This search looks for the pressure at which the maximum zone-centre phonon frequency without LO shift of HfSeS (P-3m1) comes to 351 cm⁻¹, within 2 cm⁻¹. Each run uses PBE+D3(BJ) in VASP. Only the values 0, 2, 4 and 8 GPa can be sampled in the calculations.

A first run at 0 GPa yields 319 cm⁻¹.

Run one used the outermost setting, and the value came out too low. The remaining settings are all on one side. The search moved to 2 GPa. This run gave 326 cm⁻¹.

A straight line through the last two runs reaches the target at about 9.1 GPa. The nearest available setting is 8 GPa, which gives 350 cm⁻¹.

The result is within the tolerance, so the search stops. In total we made three runs.

The runs are collected in the table that follows, in the order they were carried out.

| pressure (GPa) | max. phonon at Γ, no LO shift (cm⁻¹) |
|---|---|
| 0 | 319 |
| 2 | 326 |
| 8 | 350 |